We screen 11 crystals of space group R3m for a volume per atom of 16.10 Å³, within 0.80 Å³, calculating one candidate after another with PBEsol in Quantum ESPRESSO. For all candidates, the mean atomic mass is known beforehand:

| candidate | mean atomic mass (u) |
|---|---|
| ScInS2 | 56.0 |
| HgPb3Te4 | 166.6 |
| NaGeNO | 31.4 |
| Hf5AlSiC3 | 98.4 |
| Zn3CdHgS5 | 66.9 |
| Mg2TeSe | 63.8 |
| CdSiP2 | 50.6 |
| Ge4SnSe5 | 80.4 |
| Ti3VC2N2 | 30.8 |
| Mn2NiCu | 58.0 |
| In8SbAs2P5 | 84.1 |

Among crystals of space group R3m, a higher mean atomic mass has mostly gone with a larger volume per atom in earlier results. The search uses this as a guide.

Ge4SnSe5 comes first and gives 22.67 Å³. The result is too high. Next is ScInS2, whose mean atomic mass is lower (56.0 u), giving 21.53 Å³. Too high, so we move to a lower mean atomic mass: NaGeNO, with 31.4 u, gives 17.52 Å³. The value is above the target. A candidate with a lower mean atomic mass, Ti3VC2N2 at 30.8 u, gives 9.33 Å³. The search closes without a hit. Its rule and the data so far call for a mean atomic mass in the range 30.8 u to 31.4 u to reach 16.10 Å³. No untried candidate lies in that range. The best result, from four runs, was 17.52 Å³ for NaGeNO.